### The minimum direct gap of crystals of four elements: a search for a target value

Among 11 crystals of four elements, which one has a minimum direct gap of 0.83 eV, within 0.09 eV? To answer this, we calculate the minimum direct gap with LDA in CP2K, one candidate after another. The structures used here come from an earlier relaxation with PBEsol. For every candidate, the mean atomic mass is already known. The table lists it.

```
candidate          mean atomic mass (u)
VAgSeO5 (Pbcm)                     39.7
Sc5AlGaN7 (Cm)                     30.0
Al2GaB2N5 (R3m)                    21.5
YSc2In3N6 (P3m1)                   50.6
ScGaCu2O4 (P-3m1)                  38.2
CrAg6GeS8 (Pm)                     64.3
YScAl4N6 (Pm)                      27.2
MgZnCdO3 (Cm)                      41.7
ScGa2In3N6 (Cm)                    51.1
KYTi2O6 (Amm2)                     32.0
YAl2Ga3N6 (P3m1)                   36.3
```

Among crystals of four elements, a higher mean atomic mass mostly goes with a smaller minimum direct gap. We use this to guide the search.

The starting candidate is Sc5AlGaN7. The value obtained is 1.01 eV. The result lies above the target. We therefore turn to a crystal with a higher mean atomic mass: KYTi2O6, at 32.0 u. Its value is 2.67 eV. This result for KYTi2O6 runs against the rule of thumb. Other factors besides the mean atomic mass play a part. The search proceeds. To bring the value down, a crystal with a higher mean atomic mass is needed. ScGa2In3N6, with a mean atomic mass of 51.1 u, gives 0.83 eV. This is the crystal we were looking for.